LaScO3 (I4/mcm): which pressure gave the change in volume per atom we were after

The question was at which pressure the change in volume per atom of LaScO3 (I4/mcm) would reach −4.01 %, within 0.20 %, and we answered it with PBEsol calculations in Quantum ESPRESSO 7.5. Only the settings 2.5, 5, 7.5 and 10 GPa are admissible for the calculations.

To begin with we ran at 2.5 GPa, and the result was −1.45 %. That first run, at the outermost setting, gave a value that was too high. Nothing lay past it, so we went the other way to 5 GPa, and the result was −2.79 %. From the last two runs, a linear estimate gave about 7.3 GPa. We could not run exactly there, so we took 7.5 GPa and got −4.04 %. This was close enough to −4.01 %, so no further runs were needed.

The runs we described are gathered here in the order in which we carried them out.

| pressure (GPa) | change in volume (%) |
|---|---|
| 2.5 | −1.45 |
| 5 | −2.79 |
| 7.5 | −4.04 |